There are 13 crystals of space group I-42m to choose from. We look for one with a band gap of 1.94 eV, within 0.10 eV, calculating one candidate at a time with LDA in GPAW 26.7.0. The structures used here come from an earlier relaxation with r2SCAN. For each candidate, the mean atomic mass is known in advance, as listed below.

| candidate | mean atomic mass (u) |
|---|---|
| Cu3SbTe4 | 102.8 |
| In4AsPN2 | 74.1 |
| ZrSi2GeO8 | 29.0 |
| HfZnCu2Se4 | 85.9 |
| Cu2HgGeS4 | 66.1 |
| MgCd3S4 | 61.2 |
| BaCaZr2O6 | 45.6 |
| Ag3AsS4 | 65.8 |
| Cu3SbS4 | 55.1 |
| Re3P | 147.4 |
| Au3PS4 | 93.8 |
| Ag3PS4 | 60.4 |
| ZrAl2PbO6 | 44.8 |

Among crystals of space group I-42m, a higher mean atomic mass has in earlier results mostly gone together with a smaller band gap. The search draws on this tendency. The search starts with Cu3SbTe4. The result is 0.00 eV. The next candidate, Cu3SbS4, has a lower mean atomic mass of 55.1 u, since the last result was too low. It gives 0.00 eV. Since the value is too low, the next candidate should have a lower mean atomic mass. For ZrSi2GeO8 (29.0 u), the result is 3.44 eV. The straight line through the previous two results points to a mean atomic mass of about 40.4 u. The nearest candidate left is ZrAl2PbO6, whose mean atomic mass is 44.8 u. The result is 1.90 eV. This lies within the tolerance. This crystal is the one that was sought.